### Identifying a crystal with a target shear modulus among crystals of two elements

The task was to identify which of 13 crystals of two elements has a shear modulus of 95.6 GPa within 6.0 GPa. The shear modulus was computed successively for individual candidates with PW91 in VASP 6.6.1.

As a starting point, the table below lists the mean nearest-neighbour distance of each candidate as obtained in earlier calculations.

```
candidate    structure  mean nearest-neighbour distance (Å)
Nb3W            P4/mmm                                2.842
HgS        zinc blende                                2.600
MgAu         CsCl type                                2.863
AlN          rock salt                                2.034
SiSn5            P-3m1                                2.757
SiC          NiAs type                                2.042
FeNi3       Cu3Au type                                2.505
Bi5Sb3             R3m                                3.045
AlRu         CsCl type                                2.604
AlNi         CsCl type                                2.504
NbN          rock salt                                2.229
Li3Ag            Fm-3m                                2.799
AuPt            P4/mmm                                2.846
```

Earlier results establish a tendency within crystals of two elements: those with a larger mean nearest-neighbour distance mostly have a lower shear modulus. The candidates were chosen with this in mind. For MgAu, the first candidate, the calculation yields 29.6 GPa. To raise the result, we selected a crystal with a smaller mean nearest-neighbour distance: FeNi3, at 2.505 Å. Its calculation yields 94.3 GPa. This crystal thus satisfies the target of 95.6 GPa within the tolerance and is the one sought.